## Screening films with (11-20) faces that contain oxygen by band gap

One of 12 films with (11-20) faces that contain oxygen is to be found whose band gap is 2.64 eV, to within 0.10 eV. r2SCAN calculations in VASP 6.6.1 treat one candidate at a time. From earlier calculations, the candidates have the following mean nearest-neighbour distances:

<table>
<tr><th>candidate</th><th>crystal structure</th><th>film</th><th>mean nearest-neighbour distance (Å)</th></tr>
<tr><td>LuYO3(11-20)</td><td>P3m1</td><td>5.5 Å</td><td>2.13</td></tr>
<tr><td>MgZnO2(11-20)</td><td>P-6m2</td><td>3.5 Å</td><td>1.93</td></tr>
<tr><td>SrZrO2(11-20)</td><td>R3m</td><td>7.3 Å</td><td>2.10</td></tr>
<tr><td>NaSbO3(11-20)</td><td>R-3</td><td>5.3 Å</td><td>1.99</td></tr>
<tr><td>KIO3(11-20)</td><td>R3m</td><td>9.2 Å</td><td>2.01</td></tr>
<tr><td>CdO(11-20)</td><td>wurtzite</td><td>3.6 Å</td><td>2.21</td></tr>
<tr><td>Ag2O(11-20)</td><td>CdI2 type</td><td>7.7 Å</td><td>2.26</td></tr>
<tr><td>Al2CO(11-20)</td><td>P-6m2</td><td>6.9 Å</td><td>1.92</td></tr>
<tr><td>PbSbAsO6(11-20)</td><td>P312</td><td>7.8 Å</td><td>1.89</td></tr>
<tr><td>LiNbO3(11-20)</td><td>R3c</td><td>10.3 Å</td><td>1.88</td></tr>
<tr><td>BaSrO2(11-20)</td><td>P-6m2</td><td>7.3 Å</td><td>2.44</td></tr>
<tr><td>La2ZnNiO6(11-20)</td><td>R-3</td><td>8.2 Å</td><td>1.97</td></tr>
</table>

The choice uses a trend from earlier results for films with (11-20) faces that contain oxygen: where the mean nearest-neighbour distance is larger, the band gap is mostly smaller.

La2ZnNiO6(11-20) is calculated first and gives 0.74 eV. The result is below the target. A smaller mean nearest-neighbour distance is needed, so LiNbO3(11-20) (1.88 Å) comes next and gives 3.59 eV. The last two results give a linear estimate of about 1.91 Å for the mean nearest-neighbour distance. Among the rest, Al2CO(11-20) (1.92 Å) is nearest. It gives 2.71 eV. This matches the target of 2.64 eV, so this crystal is the one sought. The search ends after three runs.